Among 12 crystals of space group P4/n, the search looks for a mean nearest-neighbour distance of 1.4959 Å, allowing 0.0700 Å. Each candidate is calculated separately with PBEsol in VASP 6.6.1. The mean atomic mass of every candidate is already known and is listed below.

| candidate | mean atomic mass (u) |
|---|---|
| RbAlH8N4 | 13 |
| LaScAlBiO6 | 52 |
| Pb5Br8Cl2 | 116 |
| Fe2CoNi2 | 58 |
| RbGaH8N4 | 16 |
| WMoO6 | 47 |
| RbInH8N4 | 19 |
| CrPO5 | 23 |
| VPO5 | 23 |
| MoPO5 | 30 |
| Ca5Br8Cl2 | 61 |
| MoSO6 | 28 |

Previous results on crystals of space group P4/n indicate that the mean nearest-neighbour distance is mostly larger when the mean atomic mass is higher. This trend directs the search.

First, RbAlH8N4 is calculated. Result: 1.2217 Å. This is too low, so the next candidate has a higher mean atomic mass: MoSO6, with 28 u. It gives 1.5868 Å. The value is too high. The candidate CrPO5 has a lower mean atomic mass, 23 u, and its result is 1.5432 Å. This crystal is the one sought, and the search stops after three runs.